**Search among crystals that contain selenium for a target band gap**

I looked among 10 crystals that contain selenium for a band gap of 0.72 eV, within 0.03 eV. The band gap was calculated for one candidate after another, with PBEsol in VASP. Earlier calculations give the formation energy of all candidates, as listed below.

```
candidate            formation energy (eV/atom)
MgZnCd2Se4 (I-4)                        -0.7442
In3CuAs2Se2 (P-4m2)                     -0.2919
Ba4GeTe4Se (R3m)                        -1.3890
ZnCu2PbSe2S2 (Fmm2)                     -0.3323
AuIrSe2 (R-3m)                          -0.1595
PdPt3Te5Se3 (R3)                        -0.2841
Cd4TeSeS2 (I-4)                         -0.5295
Cu3AgSe2 (R-3m)                         -0.0085
Sc2Se3 (C2/m)                           -1.6586
TiHg4GeSe8 (C2)                         -0.3426
```

For crystals that contain selenium, earlier results indicate that a higher formation energy mostly goes with a smaller value of band gap, and I chose the candidates with this in mind.

I started with In3CuAs2Se2, which gives 0.00 eV. Too low, so I looked for a lower formation energy and took Ba4GeTe4Se (-1.3890 eV/atom). The result is 0.73 eV. This crystal is the one I was looking for.